**Which of the crystals that contain iridium meets a target mean nearest-neighbour distance**

The task is to find which of 11 crystals that contain iridium has a mean nearest-neighbour distance of 2.1317 Å, to within 0.0200 Å. Calculations with PBE in Quantum ESPRESSO give the mean nearest-neighbour distance of one candidate at a time.

The known mean atomic mass of the candidates is collected in the following table.

```
candidate           mean atomic mass (u)
FeNiIr2 (P4/mmm)                  124.74
CuPtIrRu (P4mm)                   137.98
Mn3Al3Ir2 (P-6m2)                  78.78
Mn9Ag2IrN3 (P-3m1)                 62.96
K4IrRuO6 (C2)                      45.47
Nb6AuIr (P-4m2)                   118.33
CoNiCuIr (Pmm2)                    93.35
HfIrMo2O8 (C2/m)                   57.55
MgAlIr2 (Heusler)                 108.93
PtIrSi2 (Pmm2)                    110.87
AgIrW2 (Pmm2)                     166.94
```

The search draws on a trend among crystals that contain iridium: in earlier results, those with a higher mean atomic mass mostly show a larger mean nearest-neighbour distance.

First in line is MgAlIr2, with a calculated mean nearest-neighbour distance of 2.6426 Å.

Since the value is too high, the search moves to HfIrMo2O8, whose mean atomic mass is lower at 57.55 u. Its result is 2.0070 Å.

A straight line through the last two results puts the target at a mean atomic mass of about 67.63 u. Of the candidates left, Mn9Ag2IrN3 comes nearest with 62.96 u, and it gives 2.1439 Å.

This meets the target of 2.1317 Å, so this crystal is the one sought.